## Screening crystals that contain iridium for a given bulk modulus

Aim: among 11 crystals that contain iridium, find one with a bulk modulus of 290 GPa (tolerance 7 GPa). Each candidate is calculated in turn with PET-OMAD-S, using UPET. From previous calculations, the volume per atom of each candidate is as follows.

| candidate | structure | volume per atom (Å³) |
|---|---|---|
| Al3GaIr4 | Im-3m | 13.449 |
| IrPb | NiAs type | 20.765 |
| TaIr | P4/mmm | 15.611 |
| IrSbTe | P2_13 | 22.001 |
| IrRu | P-3m1 | 13.661 |
| TiAgIr2 | P4/mmm | 14.592 |
| IrO2 | rutile | 10.524 |
| IrWO4 | Cmmm | 10.963 |
| HfTlIrRu | F-43m | 16.763 |
| Nb2PtIrMo4 | Pm | 15.686 |
| NbIr3 | Cu3Au type | 14.643 |

In earlier results for crystals that contain iridium, a lower bulk modulus was mostly found together with a larger volume per atom. This steers the choice.

The first crystal calculated is Nb2PtIrMo4, giving 249 GPa. Result below target. Next candidate Al3GaIr4, whose volume per atom of 13.449 Å³ is smaller. It gives 227 GPa. Al3GaIr4 breaks the rule of thumb, moving away from the target. So the volume per atom does not settle the matter by itself. Carrying on. Result below target. Next candidate IrO2, whose volume per atom of 10.524 Å³ is smaller. It gives 287 GPa. Match found: this is the crystal that was looked for. Search closed.